# Selecting one of the films that contain silver by its ionisation energy

The target is an ionisation energy of 5.792 eV with a tolerance of 0.070 eV, among 13 films that contain silver. Calculations use LDA in CP2K 2026.2, one candidate at a time. Structure relaxation had been done beforehand with PBEsol. The table lists the band gap of each candidate, taken from earlier calculations.

| candidate | crystal structure | film | band gap (eV) |
|---|---|---|---|
| CaAgSb(010) | Pnma | 4.6 Å | 0.485 |
| Ag2O(111) | Pn-3m | 8.1 Å | 0.519 |
| Ag2GeS3(100) | Cmc2_1 | 11.7 Å | 0.968 |
| Cs2InAgF6(110) | Fm-3m | 6.4 Å | 2.333 |
| AgAsPI(110) | Pmm2 | 5.5 Å | 0.279 |
| Ag2Te(010) | P2_1/c | 4.4 Å | 0.249 |
| InAgS2(11-20) | P3m1 | 6.1 Å | 0.747 |
| NaSc2AgO4(010) | C2/m | 8.0 Å | 2.590 |
| NaAgCl2(110) | P4/mmm | 5.5 Å | 1.477 |
| ZrInAgTe3(010) | P2_1/m | 4.1 Å | 0.961 |
| Ag5Br2Cl3(100) | Immm | 5.9 Å | 0.327 |
| AgHF2(11-20) | R-3m | 7.4 Å | 1.553 |
| AlAgO2(11-20) | R-3m | 8.6 Å | 1.432 |

Among films that contain silver, a larger band gap has mostly gone with a higher ionisation energy in earlier results, and the search uses this.

1. Ag2Te(010) is calculated first and gives 4.457 eV.
2. The result lies below the target. A crystal with a larger band gap comes next, AgHF2(11-20) (1.553 eV), and gives 6.305 eV.
3. Drawing a straight line through the last two points gives a band gap of about 1.191 eV for the target. Ag2GeS3(100), with 0.968 eV, is the nearest remaining candidate and gives 5.748 eV.

With this result, the crystal fits the target of 5.792 eV, and no further candidates are needed. The search took three runs.